We search 14 crystals that contain antimony for a longitudinal speed of sound of 7.011 km/s, within 0.070 km/s. Each candidate needs its own calculation. These use PBEsol in GPAW.

The table below lists the mean nearest-neighbour distance of each candidate from earlier calculations.

```
candidate,mean nearest-neighbour distance (Å)
Al3BiSbAs (P3m1),2.5821
In4SbAs3 (P-43m),2.6649
Ga2SbAs (P3m1),2.5157
B3SbAs2 (I-4m2),2.1123
Sr2BiSbO6 (C2/m),2.1297
Al2BSbAs2 (I-4m2),2.3582
Rh2Sb (antifluorite),2.5878
CuPtSb2 (P-3m1),2.6698
In3SbP2 (I-4m2),2.6030
K2Ca2SbAs (P4mm),3.1271
Be2SiSnSb2As2 (P1),2.3587
In3SbAsP (P3m1),2.6282
InB2Sb2As (Imm2),2.2360
InAlSb2 (P-4m2),2.7079
```

Earlier results for crystals that contain antimony show a trend. Those with a larger mean nearest-neighbour distance mostly have a lower longitudinal speed of sound. We use this to choose the next candidate.

Rh2Sb is calculated first. Its longitudinal speed of sound is 4.982 km/s. The result is below the target. The next candidate should have a smaller mean nearest-neighbour distance. We take B3SbAs2, whose mean nearest-neighbour distance is 2.1123 Å. It gives 6.975 km/s. This is the crystal we were looking for. The search stops here.